# Finding the biaxial strain in the (100) plane at which ZnAlGaO4 (Imma) reaches a target density

The goal is a density of 5.530 g/cm³ for ZnAlGaO4 (Imma), within 0.020 g/cm³, by adjusting the biaxial strain in the (100) plane. The runs below were done with LDA in CP2K 2026.2. Runs can be set up at 0, +1.5, +3 and +4.5 %, but not at any setting other than these.

At +3 % the result is 5.319 g/cm³.

The value so far is too low. Since stretching a crystal usually lowers its density, the next setting to try is 0 %, which gives 5.534 g/cm³.

That falls within the tolerance around the target, which ends the search.